Finding the biaxial strain in the (001) plane that gives Ag8SnSe6 (Pmn2_1) a chosen volume per atom

We want the biaxial strain in the (001) plane that brings the volume per atom of Ag8SnSe6 (Pmn2_1) to 23.46 Å³. A deviation of up to 0.03 Å³ is accepted. The runs use r2SCAN, in VASP. The available settings are -1.5, 0, +1.5 and +3 %. No others can be run.

The first run is at -1.5 %. It gives 23.04 Å³. The result so far is too low. Physics gives a guide here: stretching a crystal usually gives it more volume. Following it, we choose +1.5 % and obtain 23.45 Å³. That is close enough to 23.46 Å³. The search stops after two runs.